This search targets a volume per atom of 13.755 Å³, within 0.030 Å³, for WO3 (Pbcn). The variable is the biaxial strain in the (001) plane, and SevenNet-0 calculations in SevenNet supply each value. We restrict the runs to -3, -2, -1 and 0 %, and no intermediate settings are computed.

At -2 %, the first calculation yields 13.970 Å³. The current result is too high, and stretching a crystal usually gives it more volume. The next run therefore uses -3 % and yields 13.739 Å³. With this result inside the tolerance, the search concludes.